Finding the pressure that gives LaAlO3 (R-3c) a target maximum zone-centre phonon frequency without LO shift

Task: find the pressure at which the maximum zone-centre phonon frequency without LO shift of LaAlO3 (R-3c) reaches 776.65 cm⁻¹, within 2.00 cm⁻¹. Each run calculates the maximum zone-centre phonon frequency without LO shift with PBEsol in Quantum ESPRESSO 7.5. The available settings are 0, 2, 4 and 8 GPa. Runs at other settings are not possible.

Run 1 at 0 GPa: 753.58 cm⁻¹.

Result of the first run, at the edge of the range: too low. The search therefore moves to the only side left and runs 4 GPa, obtaining 777.31 cm⁻¹.

The tolerance is met, which completes the search after two runs.

By interpolation, the setting for exactly 776.65 cm⁻¹ is about 3.89 GPa.